Matching a target density within crystals that contain selenium

Aim: find which of 9 crystals that contain selenium has a density of 7.9 g/cm³, within 0.1 g/cm³. The density is calculated with PET-MAD-S 1.6 in UPET, one candidate at a time.

The candidates, with their known mean atomic mass:

```
candidate	structure	mean atomic mass (u)
Ga4Se2SI	Cm	74.47
AgBiSe2	R-3m	118.70
Mg3Te2Se	Imm2	67.85
Hg4PbTe4Se	R3m	159.89
Sc2Cu2SeS3	C2	49.02
Cu3AsSe2S2	Cmm2	60.95
Cd3PbSeS3	P3m1	89.95
Mg2SeS	C2/c	39.91
AlAgSe2	Pm	73.20
```

Earlier results for crystals that contain selenium show a trend. Those with a higher mean atomic mass mostly have a higher density. This guides the choice of candidates.

Mg2SeS is calculated first. The density is 3.5 g/cm³. This is too low. The next choice is AgBiSe2, whose mean atomic mass is higher, at 118.70 u. It gives 7.9 g/cm³. It meets the target of 7.9 g/cm³ within the tolerance. The search stops after two runs.